We want the biaxial strain in the (001) plane at which Y2C3N6 (C2/m) has a minimum direct gap of 4.943 eV, to within 0.010 eV. The runs below use GLLB-SC in GPAW. Structural relaxation was done separately, with HSE06, ahead of the calculations reported here. Only the settings -4.5, -3, -1.5 and 0 % can be used here, so any value in between has to be judged from these runs.

At 0 %, the result is 5.094 eV. Starting from an extreme setting, the first result was too high. Settings on that side are exhausted by definition, so we move inward to -3 %. The result there is 4.945 eV. That result is close enough to the target, and the search ends.